Among 11 crystals of space group R-3m that contain oxygen, the task is to find one with a shear modulus of 97.62 GPa, within 4.00 GPa. Candidates were run with SevenNet-l3i5+D3(BJ) in SevenNet 0.13.0, one by one.

For reference, here is the formation energy of every candidate, taken from previous calculations.

```
candidate,formation energy (eV/atom)
SrZn3O4,-1.6262
Mg4ZnO5,-2.5431
Mg2AlGa3O8,-2.4194
Y4HfTi3O14,-3.4485
Cs3RbO2,-1.0791
LiAsO2,-1.2223
Ba2SrNb2O8,-2.8621
Mg3Zn2O5,-2.2456
CsNaI2O8,-0.7907
Cs2CdS2O6,-1.6143
Zr3Hf2O10,-3.4339
```

Earlier results for crystals of space group R-3m that contain oxygen show that those with a higher formation energy mostly have a lower shear modulus. This guides the choice of the next candidate.

The first candidate is Cs3RbO2, whose shear modulus comes out at 4.40 GPa.

The result lies below the target. We therefore moved to a lower formation energy and tried Zr3Hf2O10 (−3.4339 eV/atom), which gives 97.39 GPa.

This crystal is the one we were looking for, so the search stops here.